A target formation energy among crystals of space group P4/mmm

Among 11 crystals of space group P4/mmm, we search for one with a formation energy of −0.7674 eV/atom within 0.1000 eV/atom, calculating each candidate separately with PBEsol in VASP 6.6.1.

For each candidate, the mean nearest-neighbour distance was already available from earlier calculations:

| candidate | mean nearest-neighbour distance (Å) |
|---|---|
| Sr2HfMnO6 | 2.0868 |
| BaPd2Sb2 | 2.8677 |
| CrW3O12 | 1.8647 |
| Ti3AlCu2 | 2.6846 |
| CaZrAl2O6 | 1.9668 |
| Zn2CoAu | 2.5416 |
| SrHfBi2Sb4 | 3.2257 |
| MgSc2ZrO6 | 2.1131 |
| Cd2SeS | 2.7615 |
| Cs2AgBiCl6 | 2.8296 |
| Nd2FeCoO6 | 2.0171 |

Earlier results for crystals of space group P4/mmm show that those with a larger mean nearest-neighbour distance mostly have a higher formation energy. This was used to guide the choice of the next candidate. For the first candidate, Cs2AgBiCl6, the result is −1.3285 eV/atom. The result is below the target, so we choose a crystal with a larger mean nearest-neighbour distance, namely SrHfBi2Sb4 (3.2257 Å). It gives −0.2450 eV/atom. Too high, so a crystal with a smaller mean nearest-neighbour distance is tried: BaPd2Sb2, at 2.8677 Å, which gives −0.7029 eV/atom. This is within the tolerance, and the search ended after three runs with this crystal.